We are looking for a crystal with a minimum direct gap of 1.118 eV, give or take 0.080 eV, among 9 crystals that contain tungsten. Each candidate is calculated in turn with optB88-vdW, using VASP 6.6.1. These runs used structures relaxed previously with PBE. Known values of mean atomic mass for all candidates:

```
candidate  structure  mean atomic mass (u)
Na2WO4          Cmcm                  42.0
WS3          P-42_1m                  70.0
TiWO5         Pmn2_1                  44.5
TiWO5           Pmm2                  44.5
Li2HfWO6          R3                  47.2
Li2ZrWO6          R3                  38.5
Li2WSnO6          R3                  41.2
HfWO5         Pmn2_1                  63.2
Li2TiWO6          R3                  34.2
```

Among crystals that contain tungsten, a higher mean atomic mass has mostly gone with a smaller minimum direct gap in earlier results. The search uses this as a guide.

1. The calculation for Li2TiWO6, the first candidate, gives 2.994 eV.
2. Above target, hence a candidate with a higher mean atomic mass: Li2HfWO6, with 47.2 u, giving 3.133 eV.
3. The rule of thumb fails for Li2HfWO6, whose result is further off than before. So more than mean atomic mass is at work here. Carrying on. Since that is too high, HfWO5 is run next for its higher mean atomic mass (63.2 u). It gives 1.077 eV.

That is the one. Three runs in all.